In this exercise we ask at which shear strain between [001] and [110] the minimum direct gap of SiC (zinc blende) reaches 4.16 eV, within 0.02 eV. We answer the question with LDA (VWN) calculations in FLEUR. The structures entering these calculations come from an earlier relaxation with PBE. The calculations in this exercise can only be run at the following settings: 0, +1.5, +3 and +4.5 %.

As a starting point we take +1.5 %, and the result is 4.40 eV.

That is above the target, but one point is not enough to know in which direction to move. A second run at +4.5 % gives 4.16 eV. Since the value now falls within the tolerance, no further runs are needed, and the search finishes after two runs.